The elastic constant C44 is to be 22 GPa, within 1 GPa, for one of 9 crystals of space group R-3m. Candidates are calculated singly with PET-MAD-S 1.6, using UPET 0.3.1.

The candidates and their mean nearest-neighbour distances, as found in earlier calculations, are given in the table.

```
candidate,mean nearest-neighbour distance (Å)
KYS2,2.8733
AuPt,2.8220
Mg4AlSb,2.8011
YTaC2,2.3216
LiYS2,2.7327
ZnPbTe2,2.9932
NaYS2,2.7921
Na3LiI4,3.1393
Ag4PbSb2,2.9206
```

Among crystals of space group R-3m, a larger mean nearest-neighbour distance has mostly gone with a lower elastic constant C44 in earlier results, and we use this to choose.

The calculation for YTaC2, taken first, gives 164 GPa.

Too high. We therefore take ZnPbTe2, whose mean nearest-neighbour distance is larger (2.9932 Å), and obtain 23 GPa.

That is close enough to the target, so this crystal is the answer.